This search concerns TiGeO4 (P-4m2) and its band gap. The target is 1.99 eV, with a tolerance of 0.01 eV. The setting to vary is the pressure, and the runs use PW91 in GPAW. The crystal structures had been relaxed beforehand with a different method, PBE. Calculations are available only at 0, 2, 4 and 8 GPa.

We begin with a run at 0 GPa. This gives 1.89 eV.

The first run was made at a setting at one end of the range, and its value was too low, so only settings on one side remain. The next run therefore uses 2 GPa, which gives 1.91 eV.

A straight line through the two latest runs suggests about 10.0 GPa. The run is made at 8 GPa, the closest available setting. It gives 1.99 eV.

That meets the target of 1.99 eV. No further runs are needed.